The aim is to find the share of Te replaced by Se that brings the Poisson's ratio of CaTe (rock salt) to 0.2422, within a tolerance of 0.0007. The calculations are carried out with PBEsol in GPAW. Calculations could be carried out only at the following settings: 0, 50, 75 and 100 %.

The initial run at 50 % returned 0.2360.

As the value is too low and the direction is not yet known, a second point was calculated at 0 %. The result was 0.2425. The result agrees with the target of 0.2422 within the tolerance, so no further runs are needed. The search took two runs.